**Matching a chosen density within a set of crystals that contain lithium**

Which of these 15 crystals that contain lithium reaches a density of 1.676 g/cm³, to within 0.200 g/cm³? To find out, we run PBE calculations in VASP, one crystal after another.

We already have the mean atomic mass of all candidates. Here it is:

| candidate | mean atomic mass (u) |
|---|---|
| LiC (Immm) | 9 |
| Li4TmGe (I4/mmm) | 45 |
| LiMg2Sn2 (C2/m) | 59 |
| LiCl (P6_3mc) | 21 |
| Li2SiS3 (P6/mmm) | 23 |
| Sr2Li (Cmcm) | 61 |
| NaLi2 (CdI2 type) | 12 |
| LiTaS3 (Cmmm) | 57 |
| Li2ZrN3 (P4/mmm) | 25 |
| Li3Os (P6/mmm) | 53 |
| LiHg2 (cubic Laves) | 136 |
| Li3Cd2Pb2 (C2/m) | 94 |
| LiSc3 (P-6m2) | 35 |
| Li4Ru (Im-3m) | 26 |
| LiZr2Mo (P6/mmm) | 71 |

The search draws on a trend seen in earlier results for crystals that contain lithium: a higher mean atomic mass mostly comes with a higher density. First up is Li3Os. The calculation gives a density of 6.422 g/cm³. The result is above the target. Next is LiC, whose mean atomic mass is lower at 9 u, and it comes out at 1.346 g/cm³. The last two results, joined by a straight line, point to a mean atomic mass near 12 u. Running NaLi2, whose mean atomic mass of 12 u is the nearest among those left, gives 0.799 g/cm³. For NaLi2, the value went the wrong way despite the rule of thumb. The mean atomic mass does not tell the whole story. We need to go up, so we try Li4Ru, whose mean atomic mass of 26 u is higher. The calculation gives 2.215 g/cm³. A linear estimate from the last two results points to a mean atomic mass of roughly 21 u. We take LiCl, at 21 u the nearest one left, and obtain 1.695 g/cm³. This crystal meets the target within the tolerance. The search took five runs in total.